This section looks for a change in volume per atom of −0.61 %, to within 0.08 %, among 11 point defects in crystals that contain arsenic. The change in volume per atom of each candidate is computed separately with PBEsol in GPAW.

The distance to the site's neighbours of each candidate, known from earlier calculations, is listed below.

```
candidate   crystal structure                      defect  mean distance to neighbours (Å)
MgGa2SnAs4              I-42m  Hg-doped, cell of 40 atoms                           2.6223
Al4AsP3                    Pm                    12.5% Zn                           2.3718
Al4As3P                  Pmm2  Sb-doped, cell of 32 atoms                           2.6095
AlGa2Sb2As             Cmc2_1                      25% Te                           2.7388
GaIn2As3                 P3m1                    5.56% Ge                           2.4796
Ca4BiAs                  I4mm  Ni-doped, cell of 30 atoms                           3.2023
Ga5BAs6                  P3m1  Mg-doped, cell of 48 atoms                           2.5367
AlGa5As6                   Pm  Hg-doped, cell of 24 atoms                           2.5802
GaB2As3                  P3m1                    16.7% Si                           2.3298
Nb6As5P                    C2   S-doped, cell of 36 atoms                           2.5572
Ga4InAs5                  I-4                      25% Be                           2.2523
```

Since earlier results for point defects in crystals that contain arsenic mostly pair a larger distance to the site's neighbours with a larger change in volume per atom, the candidates are chosen accordingly.

Starting with Ga4InAs5 with 25% Be, the result is −6.08 %. This lies below the target. With its larger distance to the site's neighbours of 2.7388 Å, AlGa2Sb2As with 25% Te is calculated next and gives 1.48 %. Joining the last two results by a straight line gives about 2.6043 Å as the distance to the site's neighbours for the target. Sb-doped Al4As3P, with 2.6095 Å, is nearest among those left and gives 1.50 %. Sb-doped Al4As3P does not follow the expected trend: its result moved away from the target. Other factors besides the distance to the site's neighbours matter, and further candidates are calculated. Being above the target, this calls for a smaller distance to the site's neighbours. Al4AsP3 with 12.5% Zn, at 2.3718 Å, gives −0.61 %. At −0.61 %, the result for Al4AsP3 with 12.5% Zn satisfies the target of −0.61 %. In total, four runs were made.